At which biaxial strain in the (10-10) plane does the minimum direct gap of Na2BrCl (R-3m) come to 5.92 eV, within a tolerance of 0.01 eV? To answer this, a series of PBE0@PBE calculations was run in GPAW. The crystal structures used in these calculations had previously been relaxed with PBE. Calculations are available only at -1, 0, +1 and +2 %, so the answer can be given only in terms of these settings.

At 0 %, the initial run produces 6.09 eV. With the value too high and only one point available, it is unclear which way the setting should move, so a further run is made at +2 %, where the result is 5.92 eV. The result is thus within the tolerance, which concludes the search after two runs.